This search aims to identify, among 8 crystals that contain indium, one whose band gap equals 2.288 eV within 0.040 eV. The band gap of each candidate is computed individually with PBEsol+D3 in SIESTA 5.4.2.

The volume per atom of each candidate is known from earlier calculations and is listed below.

```
candidate   structure  volume per atom (Å³)
In4Se3S          P3m1                  27.5
ZnIn2O4        spinel                  12.7
In6SbAs2P3         Cm                  27.6
LiInO2           R-3m                  10.8
AlInAs2         P-4m2                  25.3
GaInN2           P3m1                  13.4
AlIn3As4        P-43m                  26.7
AlGaIn2Sb4       Pmm2                  31.5
```

The choice of the next candidate is guided by earlier results for crystals that contain indium, in which a larger volume per atom is mostly accompanied by a smaller band gap.

For AlIn3As4, the first candidate, the result is 0.339 eV.

The result lies below the target. Moving to a smaller volume per atom, the next candidate is LiInO2 (10.8 Å³), which gives 2.273 eV.

This satisfies the tolerance, so the crystal is the one sought. The search required two runs in total.